## Which of the crystals of two elements reaches the wanted minimum direct gap

The aim is to find, among 11 crystals of two elements, a crystal whose minimum direct gap is 6.9 eV to within 0.3 eV. The minimum direct gap was computed with r2SCAN in Quantum ESPRESSO 7.5, one candidate at a time. We did not relax the structures again. They had already been relaxed with PBE.

The following table gives the known mean atomic mass of each candidate.

| candidate | structure | mean atomic mass (u) |
|---|---|---|
| YF3 | Pnma | 36.48 |
| SiO2 | C222_1 | 20.03 |
| SiO2 | P4_12_12 | 20.03 |
| HfC | zinc blende | 95.25 |
| CuI | wurtzite | 95.22 |
| AlN | rock salt | 20.49 |
| CO2 | P6_222 | 14.67 |
| ZrO2 | P4_2/nmc | 41.07 |
| MgO | Pm-3n | 20.15 |
| ScN | WC type | 29.48 |
| MnS | NiAs type | 43.50 |

For crystals of two elements, earlier results indicate that the minimum direct gap is mostly smaller where the mean atomic mass is higher. The choice of candidates follows this trend. We started with ZrO2, which gives 4.7 eV. This is below the target, so we turned to SiO2 (C222_1), whose mean atomic mass of 20.03 u is lower. Its result is 6.1 eV. The value lies below the target. A crystal with a lower mean atomic mass is therefore next: CO2, whose mean atomic mass is 14.67 u. It gives 6.8 eV. The search is complete: this is the crystal being looked for.